## Finding the strain along [100] under uniaxial stress that gives ScAl2Ga3N6 (Cm) a chosen volume per atom

The question is which strain along [100] under uniaxial stress brings the volume per atom of ScAl2Ga3N6 (Cm) to 11.80 Å³ within 0.01 Å³. It is answered by runs with PBE in VASP 6.6.1. The available settings are limited to -0.75, 0, +0.75 and +1.5 %.

The search starts at 0 %. The result is 11.84 Å³. So far the value is too high. It is known that stretching a crystal usually gives it more volume. This points to -0.75 % as the next setting. The result is 11.80 Å³. This is within the tolerance of the target. The search ends with two runs in total.